For GaS (P-6m2), the biaxial strain in the (0001) plane giving a volume per atom of 20.688 Å³, with a tolerance of 0.060 Å³, was searched for. The calculations were carried out at the LDA level using GPAW. The accessible settings are restricted to -1.5, 0, +1.5 and +3 %, and no runs are possible at any other value.

The starting point was +3 %, for which 21.489 Å³ was found.
A value that is too high has been obtained up to this point. Since stretching a crystal usually gives it more volume, the setting +1.5 % is selected next, and the result is 21.115 Å³.
A linear estimate from the two most recent runs gives about -0.2 %. Since 0 % is the nearest available setting, it was used. The result was 20.723 Å³.
This lies within the tolerance, and the search is ended.